At which biaxial strain in the (001) plane does the density of GaAs (zinc blende) reach 5.25 g/cm³, within 0.01 g/cm³? PBE calculations in VASP answer this. Calculations are available only at -3, -2, -1 and 0 %.

A first calculation at 0 % yields 5.06 g/cm³.

The last result is too low. As stretching a crystal usually lowers its density, the next candidate is -1 %, whose run gives 5.12 g/cm³.

The last two results, joined by a straight line, point to about -3.2 %. At -3 %, the nearest setting, the result is 5.25 g/cm³.

This is within the tolerance of the target, and the search ends after three runs.